## Searching crystals of space group Imm2 for a given band gap

Using PBE0@PBE in GPAW, I calculate the band gap of 9 crystals of space group Imm2 one by one until one comes to 1.50 eV, within 0.05 eV. All calculations start from structures relaxed with another method, r2SCAN. Below is the mean atomic mass of all candidates, known before the search.

\begin{tabular}{lr}
\hline
candidate & mean atomic mass (u) \\
\hline
MgCd2SeS2 & 65.37 \\
AlIn2Sb3 & 103.65 \\
AlIn2As3 & 80.23 \\
AlIn2N3 & 49.77 \\
AlGaInAs3 & 72.72 \\
In2BAsP2 & 62.89 \\
AlIn2P3 & 58.26 \\
Si2Ge3Sn & 65.46 \\
Al2Ga3Sb4As & 82.51 \\
\hline
\end{tabular}

In earlier results for crystals of space group Imm2, the mean atomic mass and the band gap mostly move in opposite directions: a higher mean atomic mass usually means a smaller band gap. I let this guide the search.

1. My first calculation is for In2BAsP2, which gives 1.59 eV.
2. I need a lower value, so I go to a crystal with a higher mean atomic mass. For MgCd2SeS2, with 65.37 u, I get 3.20 eV.
3. With MgCd2SeS2 I am further from the target than before, against the rule of thumb. Mean atomic mass is not all that matters here, and I keep searching. I need a lower value, so I go to a crystal with a higher mean atomic mass. For AlIn2Sb3, with 103.65 u, I get 1.32 eV.
4. This is too low, so I take a crystal with a lower mean atomic mass next: Al2Ga3Sb4As, whose mean atomic mass is 82.51 u. It gives 1.53 eV.

It matches the target of 1.50 eV within the tolerance, so this is the crystal I was looking for.